The task: among 12 crystals of space group R-3m, find one with an effective electron mass of 0.150 mₑ, give or take 0.030 mₑ. Each candidate is calculated separately with rSCAN, using VASP. Here is the minimum direct gap of each candidate, taken from earlier calculations.

| candidate | minimum direct gap (eV) |
|---|---|
| KLaO2 | 4.236 |
| Ge3Sn3N8 | 0.930 |
| KLaTe2 | 2.479 |
| Si3Ge3N8 | 3.296 |
| ZrHfO4 | 4.220 |
| LiSbTe2 | 1.024 |
| ScAlN2 | 2.997 |
| Ba2AsCl | 1.362 |
| KLaS2 | 3.246 |
| HgPbS2 | 1.119 |
| RbTaN2 | 2.088 |
| AgHF2 | 1.907 |

Earlier results for crystals of space group R-3m show that those with a larger minimum direct gap mostly have a larger effective electron mass. We use this to guide the choice.

As a first try we take ZrHfO4. The calculated effective electron mass is 1.110 mₑ. That's above the target. Next is Ge3Sn3N8, whose minimum direct gap is smaller at 0.930 eV, and it gives 0.158 mₑ. This crystal meets the target, and we have found it after two runs.